The question was which of 14 crystals that contain sodium had a maximum zone-centre phonon frequency without LO shift of 1395.6 cm⁻¹, within 50.0 cm⁻¹. The maximum zone-centre phonon frequency without LO shift was calculated with SevenNet-0+D3(BJ) in SevenNet 0.13.0, one candidate at a time. Values of the mean nearest-neighbour distance, known for each candidate from earlier work, are given in the table below.

| candidate | mean nearest-neighbour distance (Å) |
|---|---|
| NaCl (rock salt) | 2.79 |
| NaTaO3 (cubic perovskite) | 2.15 |
| Na2Nb4O11 (C2/m) | 1.92 |
| NaCeTi2O6 (Fm-3m) | 2.09 |
| RbNaF2 (R-3m) | 2.50 |
| NaMgHBr2 (P2/m) | 2.44 |
| NaVS3 (R3c) | 2.25 |
| NaBeSb (P6_3/mmc) | 2.68 |
| Na3AlGeSe (Ima2) | 2.73 |
| Na4SrTe2F2 (P4/mmm) | 2.62 |
| Na2PdF6 (Fm-3m) | 2.13 |
| NaLiTa2O6 (Pmm2) | 2.01 |
| NaTa3O8 (Pmmn) | 1.91 |
| NaCdCO3F (P-6m2) | 1.74 |

The selection was guided by earlier results for crystals that contain sodium, in which the maximum zone-centre phonon frequency without LO shift was mostly lower where the mean nearest-neighbour distance was larger. The first crystal calculated was Na2PdF6. Its maximum zone-centre phonon frequency without LO shift came out at 602.7 cm⁻¹. The result fell short of the target, and a candidate with a smaller mean nearest-neighbour distance was chosen, NaCdCO3F at 1.74 Å. This gave 1408.7 cm⁻¹. This crystal was therefore the one sought, and the search ended after two runs.